Tuning PtSi2SnC2 (Imm2) to a wanted mean nearest-neighbour distance by varying the strain along [100] under uniaxial stress

The question is at which strain along [100] under uniaxial stress the mean nearest-neighbour distance of PtSi2SnC2 (Imm2) reaches 2.0033 Å, within 0.0009 Å. I answered it with PBE calculations in VASP 6.6.1. The settings available are -1, 0, +1 and +2 %. No other values can be run.

Starting at +1 %, the run gives 2.0151 Å.

At this point the result is too high. The physics helps here: stretching a crystal usually moves its atoms apart. So -1 % is the sensible next step, and it returns 2.0035 Å.

That meets the target within the tolerance, and the search ends here.